## Finding the biaxial strain in the (0001) plane that gives Al4GaN5 (R3m) a chosen mean nearest-neighbour distance

This section looks for the biaxial strain in the (0001) plane at which Al4GaN5 (R3m) has a mean nearest-neighbour distance of 1.8993 Å. A deviation of 0.0010 Å is allowed. The calculations use PET-MAD-S 1.6 in UPET 0.3.1. Runs are possible only at the following settings: -1.6, -0.8, 0, +0.8 and +1.6 %.

The search begins at 0 %. Here the result is 1.8951 Å. So far the result is too low. Since stretching a crystal usually moves its atoms apart, the next setting should be +1.6 %. The run with +1.6 % gives 1.9018 Å. The last two runs define a straight line. This line reaches the target at roughly +1.00 %. The run at the nearest setting, +0.8 %, gives 1.8986 Å. This is within the tolerance. The search is complete.